### Finding the share of Ge replaced by Si at which Pt3Ge2 (Cmcm) reaches a target density

The question is at which share of Ge replaced by Si the density of Pt3Ge2 (Cmcm) reaches 15.01 g/cm³, within 0.04 g/cm³. We answer it with PBEsol calculations in VASP 6.6.1. Only 0, 25, 50, 75 and 100 % are possible settings for a run here.

At 75 % the result is 14.54 g/cm³.

This is below the target, and one run is not enough to know which way to move. At 100 % the result is 14.36 g/cm³.

From the last two runs, a straight line gives about 10 %. Closest available is 0 %, which gives 15.18 g/cm³.

A straight line through the last two runs reaches the target at about 21 %. The nearest available setting is 25 %, and it gives 15.03 g/cm³.

That is within the tolerance, so the search stops here.